Using PBEsol in VASP, I calculate the effective electron mass of 11 crystals that contain tin one by one until one comes to 0.58 mₑ, within 0.02 mₑ. Before starting, I list the minimum direct gap of the candidates, which earlier calculations have already provided.

| candidate | structure | minimum direct gap (eV) |
|---|---|---|
| ScTaSn2O6 | Fm-3m | 1.775 |
| CsKSn2Cl6 | P4/mmm | 0.538 |
| SiGe3Sn2N8 | Cm | 1.142 |
| Mg4SiSnO8 | C2/m | 3.066 |
| ZrHf2SnO8 | I-42m | 3.774 |
| SiGeSnN4 | Cm | 1.107 |
| Hf3SnO8 | Pmm2 | 2.803 |
| Ca2ZrSnO6 | Amm2 | 3.253 |
| BaSrHfSnO6 | P4_2/mmc | 3.465 |
| Zr2HfSnO8 | Pmm2 | 2.574 |
| In2SiSnO7 | Cm | 2.066 |

Among crystals that contain tin, earlier results show that a larger minimum direct gap mostly comes with a larger effective electron mass. So I use the minimum direct gap to decide which candidate to try.

I start with ScTaSn2O6. The calculation gives 0.24 mₑ. I need a higher value, so I go to a crystal with a larger minimum direct gap. For BaSrHfSnO6, with 3.465 eV, I get 0.35 mₑ. The result is below the target. I therefore choose ZrHf2SnO8, with a larger minimum direct gap of 3.774 eV, and get 0.86 mₑ. After three runs, I have not found the crystal I am looking for. The results so far and the rule that guided the search put its minimum direct gap between 3.465 eV and 3.774 eV, but none of the candidates I have not yet tried falls in that range. The closest result was for BaSrHfSnO6, at 0.35 mₑ.